The density of BaNiTeS (Pmm2) depends on the pressure. Which pressure gives 6.20 g/cm³, within 0.02 g/cm³? PBEsol calculations in VASP are used to find out. Runs are available only at 0, 1, 2 and 4 GPa.

Run 1 at 0 GPa gives 5.99 g/cm³.
The value so far is too low. Since pressure raises the density, the next setting is 1 GPa. It gives 6.10 g/cm³.
A straight line through the two latest runs meets the target at about 1.9 GPa. At 2 GPa, the nearest setting, the run gives 6.20 g/cm³.
This is within the tolerance. The search ends.